To pin down the thickness of a film with (110) faces at which ZnSe (zinc blende) had an electron affinity of 3.587 eV, within 0.010 eV, a series of PBE runs was made in GPAW with local orbitals. The structures used here had first been relaxed with PBEsol. Only a fixed set of settings was available for the simulations: 6, 8, 10 and 11.9 Å.

The search began at 10 Å, which gave 3.743 eV. The value was above the target, but one run gave no direction, so the next was made at 11.9 Å, giving 3.810 eV.

Moving away from the target prompted a turn to 8 Å, giving 3.677 eV. That step went the right way but not far enough, so the next run was at 6 Å, further on. It gave 3.586 eV. This result fell within the tolerance, so no further runs were needed. In all, the search took four runs.